The aim is to find the biaxial strain in the (100) plane that brings the maximum atomic spin moment of Ca2FeSbO6 (P2_1/m) to 3.819 μB, within 0.006 μB. We answer this with PBE in VASP 6.6.1. The available settings are limited to 0, +1.5, +3 and +4.5 %.

Our starting point is +1.5 %, with a result of 3.902 μB. The result lies above the target, so we probe +3 % to see which way the value moves. This run gives 3.927 μB. The change goes the wrong way, so the next run uses 0 %, on the other side, and gives 3.822 μB. The search therefore ends after three runs, since the result falls within the tolerance.